Selection by Young's modulus within a set of crystals of space group P-6 that contain nitrogen

The goal is to find, among 12 crystals of space group P-6 that contain nitrogen, a crystal with a Young's modulus of 95.14 GPa. A deviation of 5.00 GPa is accepted. The Young's modulus of each candidate is computed separately with SevenNet-0 in SevenNet 0.13.0. Earlier calculations give the formation energy for every candidate. The following table lists them.

| candidate | formation energy (eV/atom) |
|---|---|
| Hf3Ge3N8 | -0.7710 |
| TiTa2Nb2MoN6 | -0.8603 |
| Ta2VN3 | -0.8958 |
| HfWN2 | -0.7885 |
| Ta2NbN3 | -0.9524 |
| ZrTaVN3 | -1.0138 |
| Ta5NbN6 | -0.9695 |
| Hf3TaW2N6 | -0.9264 |
| TaNbN2 | -0.9306 |
| V3Ga3N8 | -0.4572 |
| TiTaVN3 | -1.0559 |
| HfTaVN3 | -1.0284 |

Among crystals of space group P-6 that contain nitrogen, a higher formation energy mostly goes with a lower Young's modulus. The search uses this rule to choose the next candidate.

The search begins with TiTa2Nb2MoN6, which gives a Young's modulus of 157.00 GPa. The target is lower than this result. A candidate with a higher formation energy is therefore chosen. Hf3Ge3N8, at -0.7710 eV/atom, gives 95.59 GPa. The target is reached with Hf3Ge3N8, at 95.59 GPa. This took two runs.